We search 14 crystals that contain bismuth for a transverse speed of sound of 1.25 km/s, with a tolerance of 0.08 km/s. Candidates are calculated one by one using LDA in CP2K.

Each candidate's mean atomic mass is already available. The table lists it.

```json
[
  {"candidate": "Al4Bi2SbAs", "structure": "P-42m", "mean atomic mass (u)": 90.32},
  {"candidate": "Bi3Sb", "structure": "Pm", "mean atomic mass (u)": 187.17},
  {"candidate": "Cd2BiSbO6", "structure": "R3", "mean atomic mass (u)": 65.16},
  {"candidate": "Ni3Sn2Bi2", "structure": "Cm", "mean atomic mass (u)": 118.78},
  {"candidate": "Ca6BiSbN2", "structure": "Fm-3m", "mean atomic mass (u)": 59.92},
  {"candidate": "Ca4Bi2O", "structure": "I4/mmm", "mean atomic mass (u)": 84.90},
  {"candidate": "Al2GaBiAs2", "structure": "P3m1", "mean atomic mass (u)": 80.42},
  {"candidate": "Rb2BiAsO6", "structure": "Fm-3m", "mean atomic mass (u)": 55.08},
  {"candidate": "BiSe", "structure": "P2_1/c", "mean atomic mass (u)": 143.98},
  {"candidate": "GaInBiAs", "structure": "Pmm2", "mean atomic mass (u)": 117.11},
  {"candidate": "GeBi2Se4", "structure": "R-3m", "mean atomic mass (u)": 115.21},
  {"candidate": "RbBiO3", "structure": "cubic perovskite", "mean atomic mass (u)": 68.49},
  {"candidate": "In2BiAs", "structure": "I-42d", "mean atomic mass (u)": 128.39},
  {"candidate": "Al2InBiAs2", "structure": "P3m1", "mean atomic mass (u)": 87.93}
]
```

Within crystals that contain bismuth, earlier results show that the transverse speed of sound is mostly lower when the mean atomic mass is higher. Candidates are chosen with this in mind.

The search begins with Al2GaBiAs2, which gives 2.55 km/s. The result exceeds the target. We pick a crystal with a higher mean atomic mass, BiSe at 143.98 u, and obtain 1.27 km/s. With this result the target of 1.25 km/s is met, and the search among the crystals is complete.